Tuning the lattice parameter c of InAlN2 (P3m1) by share of In replaced by Sc

This entry determines the share of In replaced by Sc at which the lattice parameter c of InAlN2 (P3m1) reaches 15.939 Å, within 0.030 Å, using MACE-MPA-0 calculations in MACE. Calculations are available only at the following settings: 0, 33.3, 66.7 and 100 %.

The first run, at 100 %, gives 15.805 Å. Too low a value at the very first setting, which lies at one end of the range, leaves settings on one side only. Of these, 33.3 % is tried next and gives 16.209 Å. Drawing a straight line through the two latest results puts the target near 78 %. At 66.7 %, the nearest setting, the result is 15.952 Å. That result meets the target of 15.939 Å within the tolerance, so no further runs are needed.

Listed in order of execution, the runs are as follows.

```
share replaced (%)   c (Å)
100                 15.805
33.3                16.209
66.7                15.952
```